**Finding a crystal with a wanted mean nearest-neighbour distance among crystals of space group P3m1**

We searched 12 crystals of space group P3m1 for a mean nearest-neighbour distance of 2.4193 Å within 0.0200 Å, calculating one candidate at a time with WC in Quantum ESPRESSO. Each candidate with its known mean atomic mass:

| candidate | mean atomic mass (u) |
|---|---|
| SrMg2AsP | 48.43 |
| LaScO3 | 46.37 |
| TaWSiC | 101.22 |
| In2Cu2Au | 110.74 |
| AlGaSbP | 62.36 |
| Cd3TeS2 | 88.16 |
| MgZnO2 | 30.42 |
| AlInSbP | 73.63 |
| AlInAsP | 61.92 |
| Si5Sn | 43.19 |
| LaYO3 | 55.16 |
| ScAlP2 | 33.47 |

The choice is guided by earlier results for crystals of space group P3m1: where the mean atomic mass is higher, the mean nearest-neighbour distance is mostly larger. We start with MgZnO2, which gives 1.9726 Å. Since the value is too low, we pick Cd3TeS2 with its higher mean atomic mass (88.16 u) and obtain 2.5657 Å. A straight line through the last two results puts the target at a mean atomic mass of about 73.91 u. Closest among those left is AlInSbP (73.63 u), which gives 2.4895 Å. A linear estimate from the last two results points to a mean atomic mass near 60.24 u, so we take AlInAsP (61.92 u), the nearest remaining, and get 2.4354 Å. That is within tolerance. This crystal is the one looked for, and the search ends.